At what biaxial strain in the (0001) plane does the minimum direct gap of SrAlGeH (P3m1) come to 1.10 eV, within 0.01 eV? To answer this, we ran calculations with PBEsol in CP2K at a sequence of settings. Our runs are restricted to -1, 0, +1 and +2 %, which means any answer must come from among these points.

At +1 %, the first calculation returned 1.23 eV. The result lay too high. To learn which way to move, we ran a second calculation at +2 %, giving 1.10 eV. Since this is within the tolerance, the search was complete.